The question here is which pressure gives InP (zinc blende) a minimum direct gap of 1.01 eV, to within 0.02 eV. Calculations with rSCAN, run in VASP, are used to answer it. Within this protocol, a run can be made at each of 0, 2, 4 and 6 GPa, and at no setting outside this list.

Starting at 2 GPa, the result is 1.18 eV.

The value is too high so far. To learn how it responds, the next run is at 0 GPa, giving 1.02 eV.

This meets the target of 1.01 eV: at 0 GPa the value is 1.02 eV. The search took two runs.